### Tuning the band gap of AlN (wurtzite) by biaxial strain in the (10-10) plane

Using VASP and r2SCAN, a series of runs was performed on AlN (wurtzite) to locate the biaxial strain in the (10-10) plane at which its band gap equals 5.03 eV within 0.01 eV. Only the following settings can be computed: -3.6, -2.4, -1.2 and 0 %.

The first run, at 0 %, gives 4.94 eV. The value from the first run, taken at an end of the range, was too low. Since the search cannot go further in that direction, it proceeds to −2.4 %, where the value is 5.11 eV. From a linear estimate based on the last two runs, about −1.3 % is expected to give the target. The calculation is therefore run at −1.2 % and returns 5.03 eV. This value meets the target within the tolerance, and the search is therefore complete.